## Which thickness of a film with (001) faces gives BaO2 (I4/mmm) the wanted minimum direct gap

The target is a minimum direct gap of 2.927 eV for BaO2 (I4/mmm), within 0.010 eV, and the setting to find is the thickness of a film with (001) faces. The runs used LAK in VASP. The structures used here were relaxed beforehand with r2SCAN. The available settings for runs are 6.8, 10.1, 13.5 and 16.9 Å, and no others.

Starting at 16.9 Å gives 2.899 eV.

With the first run at the limit of the range giving a value that was too low, every remaining setting lies on one side of it. Next in line was 13.5 Å, which gave 2.927 eV. This meets the target of 2.927 eV within the tolerance, and the search stops after two runs.